# Finding the right share of V replaced by Nb for a target density of V3As (Pm-3n)

The question here: at what share of V replaced by Nb does the density of V3As (Pm-3n) reach 7.954 g/cm³, within 0.080 g/cm³? We answer it with PBEsol calculations in the unnamed code. Only the settings 0, 33.3, 50, 83.3 and 100 % can actually be computed here.

At 50 %, the first result is 8.227 g/cm³.

That is too high, and one run cannot tell us which way to go, so we try 83.3 % next. It gives 8.701 g/cm³.

From a linear estimate, the target should lie near 31 %. The closest setting available is 33.3 %, giving 7.962 g/cm³.

That is within the tolerance, so the search ends here after three runs.